The goal is a longitudinal speed of sound of 5.7 km/s, within 0.1 km/s, found among 13 crystals of space group C2/m that contain molybdenum. The longitudinal speed of sound of each candidate is calculated in turn with MACE-MPA-0 in MACE. Earlier calculations give the volume per atom for each candidate:

```
candidate   volume per atom (Å³)
ZrTi2MoC4                 10.960
HfTa2Mo2C5                11.178
Ta2VMoC4                  10.500
NbCo4Mo                   12.760
Ta2Mo3                    16.687
Nb2Mo4N3                  12.722
NiRuMo                    13.482
NbRu4Mo                   15.116
ZrTi2MoGe4                17.664
ReMo4                     15.505
ZrTi2MoSi4                15.952
NbW4Mo                    16.330
HfTi2MoO8                 11.620
```

Among crystals of space group C2/m that contain molybdenum, a larger volume per atom has mostly gone with a lower longitudinal speed of sound in earlier results. That guides the choice here. The first candidate is NbRu4Mo. Its longitudinal speed of sound comes out at 6.0 km/s. That is above the target. A crystal with a larger volume per atom should help, so ZrTi2MoSi4 (15.952 Å³) is next, giving 6.5 km/s. The rule of thumb fails for ZrTi2MoSi4, whose result moved away from the target. The volume per atom is clearly not the whole story. Since the result is too high, we turn to ZrTi2MoGe4, which has a larger volume per atom (17.664 Å³). It gives 5.1 km/s. The linear estimate is a volume per atom of about 16.930 Å³. Ta2Mo3, whose volume per atom is 16.687 Å³, comes nearest and gives 5.7 km/s. This is the one. No further candidates are needed.